### Screening films that contain selenium for a chosen value of the electron affinity

To find which of 11 films that contain selenium reaches an electron affinity of 2.98 eV within 0.03 eV, the candidates are calculated one by one with HSE06@PBE in GPAW. Relaxed structures were taken from a prior step with r2SCAN.

For each candidate, the band gap is already known from earlier calculations and is given in the following table.

| candidate | crystal structure | film | band gap (eV) |
|---|---|---|---|
| MgZnSeS(11-20) | R3m | 4.0 Å | 4.04 |
| Li3AlGa2Se3S3(010) | Cm | 16.5 Å | 2.00 |
| MgPbSeS(11-20) | P-6m2 | 5.9 Å | 1.20 |
| GeSnSeS(11-20) | R3m | 4.0 Å | 1.69 |
| Cd3Te2Se(010) | Imm2 | 20.2 Å | 1.53 |
| Pb4TeSeS2(100) | C2/m | 21.1 Å | 1.04 |
| MgPbSe2(11-20) | R-3m | 6.1 Å | 0.81 |
| MgCd5SeS5(10-10) | P31m | 12.4 Å | 2.69 |
| ZnCd2SeS2(100) | I-4m2 | 6.1 Å | 2.41 |
| Tl3AsSe2S(010) | Cm | 14.4 Å | 1.61 |
| Cd3TeSe2(110) | Cmc2_1 | 4.3 Å | 2.92 |

Earlier results for films that contain selenium show that those with a larger band gap mostly have a smaller electron affinity. This guides the choice among the candidates.

A first calculation for Cd3TeSe2(110) yields 3.40 eV. The result is too high, so the next candidate should have a larger band gap: MgZnSeS(11-20), at 4.04 eV, which gives 3.00 eV. This crystal is therefore the one that was sought.